Target: a band gap of 0.34 eV, within 0.04 eV. Candidates: 10 films that contain copper. Method: PBE in the unnamed code, one calculation at a time. From earlier calculations, the mean nearest-neighbour distance is known for every candidate. It is listed below.

| candidate | crystal structure | film | mean nearest-neighbour distance (Å) |
|---|---|---|---|
| CuAgAs2S2(100) | Pmn2_1 | 5.8 Å | 2.265 |
| InCuO2(11-20) | P6_3/mmc | 5.0 Å | 1.898 |
| Al5Cu3Rh2(010) | Cm | 8.2 Å | 2.485 |
| CoCu(11-20) | WC type | 7.5 Å | 2.396 |
| GaCuS2(100) | Pmn2_1 | 5.7 Å | 2.241 |
| NaCu4Sb2(11-20) | R-3m | 10.7 Å | 2.635 |
| Cu3AgPt(11-20) | R3m | 6.8 Å | 2.526 |
| Cu2GeS3(010) | Cc | 17.0 Å | 2.263 |
| Al5Cu5Ag3Ir2(100) | – | 8 Å, Ir at the surface | 2.548 |
| Cu2P2O7(110) | C2/m | 5.2 Å | 1.616 |

Among films that contain copper, earlier results link the two properties. When the mean nearest-neighbour distance is larger, the band gap is mostly smaller. The choice follows this.

First candidate: GaCuS2(100), giving 0.99 eV. Too high. Next comes a crystal with a larger mean nearest-neighbour distance, Al5Cu5Ag3Ir2(100) (2.548 Å). Result: 0.00 eV. A straight line through the last two results puts the target at a mean nearest-neighbour distance of about 2.443 Å. Of the candidates left, Al5Cu3Rh2(010) comes nearest, at 2.485 Å. It gives 0.00 eV. Since the result is too low, the next candidate has a smaller mean nearest-neighbour distance. This is Cu2GeS3(010), with 2.263 Å. Its result: 0.32 eV. The tolerance is met, so this is the crystal we wanted.